**Target volume per atom of Al2CuAg2 (Immm): determination of the biaxial strain in the (001) plane**

Target: a volume per atom of 15.91 Å³ for Al2CuAg2 (Immm), within 0.02 Å³, set by biaxial strain in the (001) plane. Runs use PBE in VASP. The choice of setting is restricted to -1, -0.5, 0, +0.5 and +1 %.

The first run, at +0.5 %, gives 16.00 Å³. So far the value is too high, and stretching a crystal usually gives it more volume. This points to 0 %, which gives 15.90 Å³. The result is within the tolerance, so the search stops here, after two runs. Between the runs, interpolation gives 15.91 Å³ at about +0.050 %.